For GaCo (CsCl type), the pressure giving a Fermi velocity of 2.762 ×10⁵ m/s within 0.010 ×10⁵ m/s is located by calculations with vdW-DF3-opt2 in Quantum ESPRESSO 7.5. Runs can be performed at 0, 5, 10, 15 and 20 GPa, and at no other setting.

Run 1 is made at 0 GPa and gives 2.597 ×10⁵ m/s.

The first run used the extreme setting at one end of the available range, and its value was already too low. Only settings on one side of it could therefore raise the value, and the next run used 5 GPa, which gave 2.656 ×10⁵ m/s.

From a straight line through the two latest runs, the target lies at about 14.0 GPa. The nearest setting available is 15 GPa. It gives 2.765 ×10⁵ m/s.

This is within the tolerance, and the search was stopped after three runs.